The goal is to find which of 15 crystals that contain aluminium has an effective electron mass of 0.343 mₑ, within 0.020 mₑ. The effective electron mass is calculated with mBJ in VASP, one candidate at a time. The atomic positions and cells were relaxed with r2SCAN beforehand. The next table shows one value per candidate. It is the band gap, taken from earlier calculations.

| candidate | structure | band gap (eV) |
|---|---|---|
| Al6As5P | Pm | 2.1 |
| Sc3Al3GaBN8 | Pm | 3.3 |
| Sc3AlGaN5 | I4mm | 1.3 |
| LuAlGa2O6 | Cm | 4.4 |
| Sc3Al2InN6 | Pmm2 | 2.0 |
| La2YAlO6 | P-6m2 | 5.1 |
| AlIn2As3 | Imm2 | 1.2 |
| AlInO3 | R3c | 4.3 |
| Al2GaInO6 | Cm | 4.1 |
| Al3GaO6 | Cm | 5.8 |
| LiAl3As2Se2 | P-4m2 | 2.7 |
| Al2CdSe4 | I-4 | 3.1 |
| Al4PN3 | Pm | 1.5 |
| NaAlSiO4 | P6_3 | 7.7 |
| AlGaIn2Sb4 | P-4m2 | 0.7 |

Among crystals that contain aluminium, a larger band gap mostly goes with a larger effective electron mass. This is known from earlier results. It helps us choose the next candidate.

For the first run, I chose La2YAlO6. Its calculated effective electron mass is 0.956 mₑ. The last result is above the target. So I looked for a smaller band gap. AlIn2As3 has a band gap of 1.2 eV and gives 0.086 mₑ. A straight line through the last two results puts the target at a band gap of about 2.4 eV. Of the remaining candidates, Al6As5P comes nearest, with 2.1 eV. It gives 0.350 mₑ. This crystal meets the target. No further candidates need to be checked.